The aim is a crystal with a maximum zone-centre phonon frequency without LO shift of 225.9 cm⁻¹, within 4.0 cm⁻¹, chosen from 11 crystals of the CsCl type. Candidates are calculated one by one with r2SCAN in the unnamed code. From earlier calculations I already know the bulk modulus of each candidate:

```
candidate  bulk modulus (GPa)
ScCu                    96.28
CdAg                    88.00
ZnAu                   135.70
ThAs                   101.40
LaZn                    48.77
MnAu                   121.87
LaAg                    54.89
MgAg                    70.27
TaMo                   241.07
ScRu                   151.29
ZnCu                   134.86
```

Earlier results for crystals of the CsCl type show that those with a higher bulk modulus mostly have a higher maximum zone-centre phonon frequency without LO shift. I use this to guide my choice.

To begin, I calculate ThAs and obtain a maximum zone-centre phonon frequency without LO shift of 132.6 cm⁻¹.

Too low, then. I move to ScRu, whose bulk modulus is higher at 151.29 GPa, and get 213.4 cm⁻¹.

The value falls short, so I look for a higher bulk modulus and pick TaMo, at 241.07 GPa. Its result is 227.7 cm⁻¹.

The result lies within the tolerance of the target, which makes this the crystal I wanted.